The goal is a maximum atomic spin moment of 2.539 μB, within 0.060 μB. We test 9 crystals that contain selenium one by one, using WC in SIESTA. We used structures relaxed with PBE. Known values of density of states near the Fermi level from earlier calculations:

```
candidate	structure	DOS within 0.2 eV of the Fermi level (states/eV per atom)
MnCdTeSe	P3m1	0.23
SrCrCdBiSe6	F-43m	0.89
MnSnSe3	R3	0.42
Zr2TiSe6	Immm	0.59
SrCrPbBiSe6	F-43m	0.77
Fe2TeSe	P-6m2	1.00
MnNiTeSe	P3m1	0.46
SrCaCrBiSe6	F-43m	0.78
BaSrCrBiSe6	F-43m	0.83
```

Among crystals that contain selenium, those with a higher density of states near the Fermi level mostly have a smaller maximum atomic spin moment, according to earlier results. The search uses this trend.

First, BaSrCrBiSe6: the maximum atomic spin moment is 2.621 μB.

This is too high, so a crystal with a higher density of states near the Fermi level is next: SrCrCdBiSe6, with 0.89 states/eV per atom. It gives 2.515 μB.

This crystal matches the target of 2.539 μB. No further candidates are needed.